# Setting the biaxial strain in the (100) plane for a given density of LiSbSe2 (I4_1/amd)

It is to be determined at which biaxial strain in the (100) plane a density of 5.289 g/cm³ ± 0.010 g/cm³ is obtained for LiSbSe2 (I4_1/amd). PET-OMat-S+D3(BJ) calculations are run in UPET for this. No settings other than -1.5, -0.75, 0, +0.75 and +1.5 % are accessible for the runs.

The search is started at -1.5 %, where 5.554 g/cm³ results.

Because stretching a crystal usually lowers its density, a value that is too high indicates on which side the next setting should lie. The setting -0.75 % was taken and yielded 5.487 g/cm³.

About +1.47 % is obtained as a linear estimate from the last two runs. +1.5 % is the nearest setting available, and 5.286 g/cm³ is found there.

Since the tolerance is satisfied, the search stops at this point, after three runs.